This entry follows a search among 10 crystals that contain carbon for a minimum direct gap of 6.4 eV, to within 0.2 eV. Each candidate was calculated in turn with PBEsol in FLEUR. Structures were relaxed with r2SCAN first, and the properties were then calculated on those fixed structures with a different method. The table below gives the mean atomic mass of each candidate, which is known beforehand.

```
candidate  structure  mean atomic mass (u)
CO2           P6_222                    15
ZrSiC2           R3m                    36
HfSiC2           R3m                    58
Al4C3           R-3m                    21
HfC           P6_3mc                    95
SiC               Cm                    20
CO2           P3_221                    15
SnC             P3m1                    65
SiC         wurtzite                    20
YInCO         P6_3mc                    58
```

Among crystals that contain carbon, a higher mean atomic mass has mostly gone with a smaller minimum direct gap in earlier results, and the search uses this. The first candidate is Al4C3, whose minimum direct gap comes out at 2.0 eV. The value falls short, which points to a crystal with a lower mean atomic mass. Next is CO2 (P6_222) (15 u), giving 6.4 eV. That matches the target of 6.4 eV, and the search ends with this crystal.